# Finding the share of Cd replaced by Hg that gives CdTe (zinc blende) the wanted volume per atom

The question is simple to state: what share of Cd replaced by Hg gives CdTe (zinc blende) a volume per atom of 36.889 Å³, to within 0.010 Å³? Calculations with MACE-MPA-0 in MACE provide the answer. For this question, I am limited to 0, 25, 50, 75 and 100 %.

The first run, at 25 %, gives 36.863 Å³. The value so far is too low, but I do not yet know which way to go. A second run at 0 % gives 36.819 Å³.

A linear estimate based on the last two runs gives about 40 %. Since 50 % is the nearest setting available, I run it and find 36.893 Å³. That meets the tolerance, and the search is complete.